**Crystals that contain nickel: picking a crystal with the desired density of states near the Fermi level**

The target is a density of states near the Fermi level of 0.436 states/eV per atom, with a tolerance of 0.030 states/eV per atom, among 10 crystals that contain nickel. Each candidate is calculated separately with AM05 in Quantum ESPRESSO. These runs start from structures that had already been relaxed with PBEsol.

For each candidate the mean atomic mass is already available, as listed here.

| candidate | structure | mean atomic mass (u) |
|---|---|---|
| Al4Ni3Cu | P4/mmm | 43.44 |
| CoNiRuSi6 | P3m1 | 43.02 |
| Fe2Ni3Pt3 | P-4m2 | 109.13 |
| CoNiB2 | Pmn2_1 | 34.81 |
| Ni3Ag3Bi2 | Pm | 114.71 |
| Zr2Ni | I4/mcm | 80.38 |
| Fe2CoNiB4 | Pm | 34.07 |
| NiSi | Pnma | 43.39 |
| Ni2Pd | P-6m2 | 74.60 |
| BaNi2As2 | I4/mmm | 80.91 |

The choice follows a trend seen in earlier results for crystals that contain nickel: those with a higher mean atomic mass mostly have a higher density of states near the Fermi level as well.

The first candidate is BaNi2As2, with a density of states near the Fermi level of 0.751 states/eV per atom.

That is too high, so the next pick has a lower mean atomic mass: Ni2Pd, with 74.60 u. It gives 1.956 states/eV per atom.

Ni2Pd broke the rule of thumb and moved the result away from the target, so more than the mean atomic mass is involved. The search continues. To bring the value down, the next candidate has a lower mean atomic mass: CoNiB2 (34.81 u). The result is 0.453 states/eV per atom.

This is close enough to 0.436 states/eV per atom, and the search ends here after three runs.